This section seeks the shear strain between [001] and [110] at which YN (rock salt) attains a band gap of 1.05 eV, to within 0.01 eV, using HSE06 as implemented in the unnamed plane-wave code. Calculations are available only at 0, +1.12, +2.25 and +3.38 %, so the answer can be given only in terms of these settings.

Starting at 0 %, the first run returns 1.08 eV.

With the first run at one end of the range producing a value that was too high, only settings lying on one side were left to examine. Of these, +1.12 % came next, and the result was 1.05 eV. Since this agrees with the target of 1.05 eV within the tolerance, no further runs are needed.